## Worked example: a target ionisation energy among films with (11-20) faces

Which of these 12 films with (11-20) faces reaches an ionisation energy of 5.43 eV, within 0.10 eV? Candidates are calculated singly with HSE06@PBE in GPAW. The geometries come from an earlier relaxation with another method, PBE.

From earlier calculations, the candidates have the following values of band gap.

| candidate | crystal structure | film | band gap (eV) |
|---|---|---|---|
| LiNbS2(11-20) | P6_3/mmc | 6.7 Å | 0.600 |
| LiAlO2(11-20) | R-3m | 7.1 Å | 4.897 |
| RbLuSe2(11-20) | R-3m | 6.2 Å | 2.454 |
| Ga3AsP2(11-20) | P3m1 | 7.9 Å | 1.858 |
| GaInP2(11-20) | R3m | 4.1 Å | 2.610 |
| GaP(11-20) | wurtzite | 11.6 Å | 2.182 |
| GaAlP2(11-20) | P3m1 | 3.9 Å | 2.891 |
| AlInAs2(11-20) | R3m | 6.3 Å | 1.021 |
| Mg2PCl(11-20) | P3m1 | 5.9 Å | 1.886 |
| AlBN2(11-20) | – | 7 Å, N at the surface | 3.652 |
| Li4CdP2(11-20) | R-3m | 8.7 Å | 1.635 |
| Ag2BrCl(11-20) | R-3m | 4.1 Å | 4.112 |

For films with (11-20) faces, earlier results show that those with a larger band gap mostly have a higher ionisation energy, so the choice follows band gap.

Calculating GaInP2(11-20) first yields an ionisation energy of 5.96 eV.

This is too high, so a crystal with a smaller band gap comes next: Mg2PCl(11-20), with a band gap of 1.886 eV. It gives 5.42 eV.

This is the one looked for. It agrees with 5.43 eV within the tolerance.